Here 11 films that contain indium are searched for a surface energy of 0.36 J/m², within 0.03 J/m². PET-OMat-S runs in UPET take them one after another. For each candidate, earlier calculations have already given the mean nearest-neighbour distance:

| candidate | crystal structure | film | mean nearest-neighbour distance (Å) |
|---|---|---|---|
| In2SbAs(11-20) | P3m1 | 9.0 Å | 2.709 |
| GaInS3(010) | Cm | 5.8 Å | 2.280 |
| AlInAs2(11-20) | R3m | 4.2 Å | 2.481 |
| In2WO6(001) | P4_2/mnm | 9.6 Å | 1.992 |
| AlInO3(11-20) | R3c | 7.7 Å | 1.913 |
| Al2InAs3(11-20) | P3m1 | 8.2 Å | 2.491 |
| In3Ag5(11-20) | P-3m1 | 6.2 Å | 2.913 |
| In3Sb2As(100) | I-4m2 | 9.0 Å | 2.769 |
| AlGaInAs3(11-20) | P3m1 | 10.3 Å | 2.503 |
| Ga4InAs5(100) | Imm2 | 6.2 Å | 2.498 |
| InAs(11-20) | wurtzite | 10.7 Å | 2.662 |

In earlier results on films that contain indium, mean nearest-neighbour distances and surface energies mostly move in opposite directions: a larger mean nearest-neighbour distance, a lower surface energy. That guides the choice.

1. Starting with In2WO6(001) gives 1.14 J/m².
2. To bring the value down, the next candidate has a larger mean nearest-neighbour distance: In3Sb2As(100) (2.769 Å). It returns 0.37 J/m².

Done in two runs: this crystal is the one that was looked for.